Finding the strain along [001] under uniaxial stress that gives PtSn4 (Ccce) a chosen transverse strain

We want to find the strain along [001] under uniaxial stress at which PtSn4 (Ccce) has a transverse strain of -0.72 %, within 0.08 %. To find it, we use calculations with PET-MAD-S 1.6, carried out in UPET. Calculations are available only at the following settings: -3, -1.5, +1.5 and +3 %.

The search begins at -3 %, where the result is 0.94 %. The value so far is too high. Since a crystal that is stretched in one direction usually shrinks across it, the next setting should lie on the side this indicates, so we try +1.5 %. It gives -0.38 %. Taking the last two runs and joining them with a straight line, we expect the target at roughly +2.7 %. The closest available setting, +3 %, gives -0.74 %. That is close enough to -0.72 %, and the search stops after three runs.